The aim is to identify, among 11 crystals of three elements, a crystal whose transverse speed of sound is 2.3 km/s within 0.1 km/s. Candidates are calculated sequentially with SevenNet-0, using SevenNet. The following table lists the mean atomic mass, already known, for each candidate.

```
candidate	structure	mean atomic mass (u)
NaInO	P4/mmm	51.3
MnFe3Ni12	P4/mmm	57.9
Pd6Si2Ge	P-62c	85.3
Cd2TeSe	P-4m2	107.8
GeSn2N4	R3m	52.3
Nb3VC4	Pm-3m	47.2
Zr2Hf3N5	C2/m	78.8
Al2CuPt	P3m1	78.1
Hf3Ge3N8	R3	61.8
VCrB2	Cm	31.1
CoNiPd	P3m1	74.7
```

For crystals of three elements, earlier results indicate that the transverse speed of sound is mostly lower where the mean atomic mass is higher. This trend is used to select the next candidate.

Starting with Al2CuPt, the calculated transverse speed of sound is 1.6 km/s.

This is below the target, so a crystal with a lower mean atomic mass is taken next: Hf3Ge3N8, with a mean atomic mass of 61.8 u. It gives 2.3 km/s.

This lies within the tolerance, which identifies this crystal as the one sought.